For Ta2O5 (Cmmm), we want the shear strain between [010] and [100] that gives a band gap of 2.167 eV within 0.004 eV. Calculations with PBE in CP2K settle this. All calculations start from structures relaxed with LDA. Only the settings 0, +1.5, +3 and +4.5 % are available for runs.

The first run, at +4.5 %, gives 2.265 eV.
An extreme setting was used first, and the result was too high. The remaining candidates all lie on one side of it. Next is +1.5 %, with a result of 2.167 eV.
The result lies within the tolerance, and the search is done after two runs.